We look for the thickness of a film with (010) faces that brings the density of states at the Fermi level of CaHfSi2 (Amm2) to 0.570 states/eV per atom, within 0.020 states/eV per atom, using rVV10 calculations in VASP. The structures come from an earlier relaxation with LDA. Only the settings 4, 6, 8 and 10 Å are available for calculation.

A first calculation at 4 Å yields 0.879 states/eV per atom. The search starts at an extreme setting, and the value there is too high. That leaves only one direction to go. Setting 6 Å comes next and yields 0.845 states/eV per atom. Still short of the target, we push on to 8 Å, which returns 0.681 states/eV per atom. The change moved the result toward the target but not all the way. A run at 10 Å gives 0.570 states/eV per atom. This one is within the tolerance, and the search finishes.